## Finding the biaxial strain in the (0001) plane that gives AlGa2Sb2As (P3m1) a chosen volume per atom

Task: find the biaxial strain in the (0001) plane at which AlGa2Sb2As (P3m1) has a volume per atom of 27.231 Å³, give or take 0.030 Å³. Each run uses r2SCAN in the unnamed plane-wave code. Only a fixed set of settings is allowed: 0, +0.5, +1 and +1.5 %.

We start at 0 %. The result is 27.020 Å³.

The current value is too low. It is known that stretching a crystal usually gives it more volume. This points towards +0.5 %, which gives 27.229 Å³.

That lies within the tolerance. The search is complete after two runs.